Calculations with FLEUR at the PBE level were carried out candidate by candidate to find which of 10 crystals of two elements has an effective hole mass of 0.29 mₑ within 0.07 mₑ. The crystal structures used in these calculations had previously been relaxed at the PBEsol level.

Table entries below give the minimum direct gap of each candidate as known from earlier calculations.

| candidate | structure | minimum direct gap (eV) |
|---|---|---|
| Mg3P2 | P-3m1 | 1.84 |
| ZrO2 | rutile | 3.69 |
| CdSe | zinc blende | 0.60 |
| Na2Se | antifluorite | 2.10 |
| Si3Ge | Pmn2_1 | 0.64 |
| TlBr | CsCl type | 1.70 |
| CsI | rock salt | 4.04 |
| Mg3As2 | P-3m1 | 0.97 |
| MgS | rock salt | 3.83 |
| MgF2 | fluorite | 7.15 |

The choice among the candidates is guided by earlier results for crystals of two elements, in which a larger minimum direct gap mostly came with a larger effective hole mass.

A first calculation for MgS gives 0.50 mₑ. Being too high, this led us to a candidate with a smaller minimum direct gap, namely ZrO2 (3.69 eV), for which the calculation gives 1.83 mₑ. For ZrO2, the result moved away from the target rather than toward it, indicating that more than the minimum direct gap is at play. With the result above the target, we turned to CdSe, whose minimum direct gap of 0.60 eV is smaller, and found 0.16 mₑ. On a linear estimate from the two most recent results, the target corresponds to a minimum direct gap near 0.84 eV. The closest remaining candidate is Mg3As2, at 0.97 eV. Its result is 0.17 mₑ. The value lies below the target, and the next candidate, Mg3P2, has a larger minimum direct gap of 1.84 eV. It yields 0.31 mₑ. As this value agrees with 0.29 mₑ within the tolerance, this is the crystal sought, and the search ends here.